Biaxial strain in the (100) plane needed for a given maximum zone-centre phonon frequency without LO shift in Ga2SbAs (P-4m2)

We look for the biaxial strain in the (100) plane that brings the maximum zone-centre phonon frequency without LO shift of Ga2SbAs (P-4m2) to 237.22 cm⁻¹, within 0.50 cm⁻¹, using r2SCAN calculations in the unnamed code. The accessible settings are limited to 0, +0.75, +1.5 and +2.25 %.

At 0 % the first run gives 244.92 cm⁻¹.

Since the first run sat at one end of the range and came out too high, only the settings on the opposite side are left. +1.5 % is next and gives 237.44 cm⁻¹. At +1.5 % the value is 237.44 cm⁻¹, which meets the target of 237.22 cm⁻¹. The search took two runs.